The question was at which biaxial strain in the (0001) plane the volume per atom of Mn2TeSe (P-6m2) came to 20.48 Å³, within 0.06 Å³. This was answered by PBE calculations in GPAW. We could run the calculations at -2.4, -1.2, 0, +1.2 and +2.4 %, and at no other settings.

First run at 0 %: 21.11 Å³. So far the result was too high. It is known that stretching a crystal usually gives it more volume. On that basis -1.2 % was chosen next. It gave 20.78 Å³. From a straight line through the last two points, the target lay at about -2.3 %. At -2.4 %, the nearest available setting, the result was 20.47 Å³. The search ended here, since the result was inside the tolerance. Total: three runs.

All runs described above are listed below in the order they were made.

```
strain (%)  volume per atom (Å³)
0                          21.11
-1.2                       20.78
-2.4                       20.47
```